# Finding the biaxial strain in the (010) plane that gives Hf2Ti2CN3 (Pmm2) the wanted volume per atom

The question here is at which biaxial strain in the (010) plane the volume per atom of Hf2Ti2CN3 (Pmm2) reaches 10.855 Å³, within 0.040 Å³. We answer it with PET-OMAD-S calculations in UPET. The available settings are -1.5, 0, +1.5 and +3 %, and no others can be run.

The first run, at 0 %, gives 10.583 Å³.

We know that stretching a crystal usually gives it more volume. With the current value too low, that points toward +1.5 %, which comes out at 10.843 Å³. This is close enough to the target of 10.855 Å³, which ends the search after two runs.